We want the biaxial strain in its plane that brings the film height of CdSn5O6 (single layer) to 2.38 Å, give or take 0.01 Å. Calculations with SevenNet-0, run in SevenNet, are used to find it. We can run at -1.6, -0.8, 0, +0.8 and +1.6 % and at no other settings.

Starting at 0 %, the result is 2.35 Å. That is too low, and one run does not show which way to go, so a second run is made at +0.8 %. It gives 2.32 Å.

Drawing a straight line through the last two points puts the target near -0.80 %. We run the nearest available setting, -0.8 %, and get 2.38 Å. This meets the target of 2.38 Å to within the tolerance, and the search ends.

All runs so far, in the order they were made:

```
strain (%)  height (Å)
0                 2.35
0.8               2.32
-0.8              2.38
```